The task is to find the strain along [100] under uniaxial stress that brings the volume per atom of SmCuBiO4 (I4mm) to 14.040 Å³, within 0.005 Å³, using PBE in VASP 6.6.1. Before guessing, remember that the setting can only be 0, +0.8, +1.6 and +2.4 %, because those are the runs we are able to do.

At 0 %, the first calculation comes out at 13.989 Å³. We are too low at this point. The physics helps here: stretching a crystal usually gives it more volume. So we move to +0.8 %, and that gives 14.015 Å³. From a linear estimate based on the last two runs, the target should be near +1.57 %, so the next run is at +1.6 %, the nearest available, giving 14.039 Å³. Here the result is inside the tolerance, and the search is done after three runs.